### Finding a crystal with a wanted formation energy among crystals of space group Imm2 that contain oxygen

In this example, the question is which of 9 crystals of space group Imm2 that contain oxygen has a formation energy of -1.91 eV/atom, within 0.06 eV/atom. We calculate the formation energy for one candidate at a time, using r2SCAN in the unnamed code. Since the volume per atom of each candidate was calculated earlier, we can list it right away:

```
candidate,volume per atom (Å³)
LuYAl2O6,10.017
LuYGa2O6,10.919
KScCuO3,12.283
MgZn4S3O2,16.301
LuYIn2O6,13.219
Na3LiCu4O4,14.139
SiGeSnPbO8,10.685
ZnCd2O3,14.617
K4HfCO6,17.558
```

Among crystals of space group Imm2 that contain oxygen, those with a larger volume per atom have mostly shown a higher formation energy in earlier results. That rule guides the choice here.

As a first try, MgZn4S3O2 gives -1.35 eV/atom. Because the result is too high, we choose Na3LiCu4O4, whose volume per atom of 14.139 Å³ is smaller. Its result is -1.12 eV/atom. The result for Na3LiCu4O4 moved away from the target, against the rule of thumb. So volume per atom is not all that counts, and the search continues. Because the result is too high, we choose KScCuO3, whose volume per atom of 12.283 Å³ is smaller. Its result is -1.95 eV/atom. This is the crystal we were looking for, so the search is finished.